Sought among 13 sheets that contain sulfur: an electron affinity of 5.257 eV, within 0.090 eV. Candidates are calculated one at a time with r2SCAN in VASP. Prior structure relaxation: rev-vdW-DF2.

From previous calculations, the candidates have the following band gaps:

\begin{tabular}{lrr}
\hline
candidate & form & band gap (eV) \\
\hline
MoS2 & single layer & 1.861 \\
Ge2SeS & single layer & 1.613 \\
Pb3SO6 & single layer & 3.151 \\
Sc2Ge2S5 & single layer & 1.207 \\
MnPtS4 & 2 layers & 0.437 \\
Sn2SeS & single layer & 1.455 \\
WS2 & single layer & 2.015 \\
GeSnS3 & single layer & 2.115 \\
CdSnP2S6 & 2 layers & 1.902 \\
CrSBr & 2 layers & 0.906 \\
GeS & 4 layers & 1.488 \\
ZrSeS & 4 layers & 0.868 \\
CrPS4 & 2 layers & 1.201 \\
\hline
\end{tabular}

In earlier results for sheets that contain sulfur, band gaps and electron affinities mostly move in opposite directions: a larger band gap usually means a smaller electron affinity. This guides the choice.

The first candidate, MoS2, gives 4.259 eV.

Since the result falls short, the next pick has a smaller band gap: CrPS4 at 1.201 eV, yielding 4.883 eV.

Linear estimate for band gap: about 0.805 eV. Next ZrSeS, the nearest remaining at 0.868 eV: 5.299 eV.

This crystal is the one looked for, and the search ends here.